Which of 9 crystals of two elements has a c-axis phonon-limited resistivity at 300 K of 10 μΩ cm, within 2 μΩ cm? We calculated the c-axis phonon-limited resistivity at 300 K with PBEsol in the unnamed code, one candidate at a time.

As a starting point, the table below lists the Drude plasma energy of each candidate as obtained in earlier calculations.

| candidate | structure | Drude plasma energy (eV) |
|---|---|---|
| Ta2Ru | I4/mmm | 5.79 |
| Ag2O | CdI2 type | 4.84 |
| YTe | WC type | 3.63 |
| LaH | NiAs type | 3.75 |
| NiCu | R-3m | 5.43 |
| NbW | P4/mmm | 7.15 |
| Ti2Mo3 | R-3m | 4.36 |
| AgPt5 | P4/mmm | 6.07 |
| AlCu | R-3m | 8.32 |

For crystals of two elements, earlier results indicate that the c-axis phonon-limited resistivity at 300 K is mostly lower where the Drude plasma energy is higher. The search made use of this relation.

The first candidate, YTe, gives a c-axis phonon-limited resistivity at 300 K of 63 μΩ cm.

With the value above the target, the search moved to NbW, a crystal with a higher Drude plasma energy (7.15 eV), which gives 9 μΩ cm.

As this value matches the target within the tolerance, the search ends with this crystal, after two runs in total.